The task is to find the biaxial strain in the (0001) plane that brings the mean nearest-neighbour distance of Mg3Te2Se (P3m1) to 2.685 Å, within 0.001 Å. Each run is a PBEsol calculation in VASP 6.6.1. Runs are available only at -1, -0.5, 0, +0.5 and +1 %.

The search starts at 0 %, which gives 2.676 Å.

At this point the value is too low. A known fact helps here: stretching a crystal usually moves its atoms apart. It points the search toward +1 %. The value for +1 % is 2.685 Å.

The target was 2.685 Å. This result lies within the tolerance, so we stop after two runs.